What strain along [111] under uniaxial stress gives MgO (rock salt) the minimum direct gap we are after

The question is simple: for which strain along [111] under uniaxial stress does the minimum direct gap of MgO (rock salt) come to 4.77 eV, within a margin of 0.01 eV? Calculations with LDA in SIESTA supply the answer. Any answer has to come from a short list, since runs are available at 0, +0.5, +1 and +1.5 % and nowhere in between.

Starting at 0 %, we obtain 4.82 eV.

The search began at an extreme setting, and the result came out too high. That leaves settings on one side only. Trying +1 % next gives 4.72 eV.

The linear estimate from the two latest runs is about +0.50 %. Running at +0.5 %, the nearest possible setting, gives 4.77 eV.

That is within the tolerance, so the search stops here.

Below, the runs are listed one by one, in the same order as they were performed.

```
strain (%)	minimum direct gap (eV)
0	4.82
1	4.72
0.5	4.77
```